Calculations with PBE in the unnamed plane-wave code are used to determine the strain along [001] under uniaxial stress at which AlGaBi2 (P-4m2) attains a uniaxial stress of 0.4 GPa, to within 0.1 GPa. Only the settings -2, -1, +1 and +2 % are open to calculation, which means that the value in question has to be located within this fixed set.

We begin at +2 %, where the calculation gives 0.7 GPa.

It is known that more stretching needs more tensile stress. With the current value too high, this fixes the side on which the search must continue, and the run with +1 % returned 0.4 GPa.

At +1 % the value of 0.4 GPa is close enough to 0.4 GPa, and the search is complete after two runs.